We want the mean nearest-neighbour distance of Al2Ga3As3P2 (Cm) at 2.417 Å, within 0.004 Å, and need the share of Ga replaced by In that gets us there. Method: PET-OMAD-S, program: UPET. The available settings are limited to 0, 33.3, 66.7, 83.3 and 100 %, and the answer must be sought among these.

First run at 100 %: 2.484 Å.

Since the first run already used an extreme setting and its value was too high, the search can only move one way. 66.7 % is next and gives 2.442 Å.

The linear estimate says about 47 %. We ran the nearest available setting, 33.3 %, and got 2.416 Å.

That is within the tolerance, so the search stops here after three runs.